At which strain along [0001] under uniaxial stress does the transverse strain of Sc2AlBiO6 (R3) come to -0.49 %, within 0.05 %? Calculations with WC in SIESTA are used to answer this. The available settings are limited to -2, -1, +1 and +2 %.

Starting at +1 %, the result is -0.26 %.

So far the result is too high. It is known that a crystal that is stretched in one direction usually shrinks across it. This points to +2 % as the next setting, and it gives -0.52 %.

With this result the target of -0.49 % is met within the tolerance, after two runs in total.

Interpolated between the runs, the setting for exactly -0.49 % is about +1.88 %.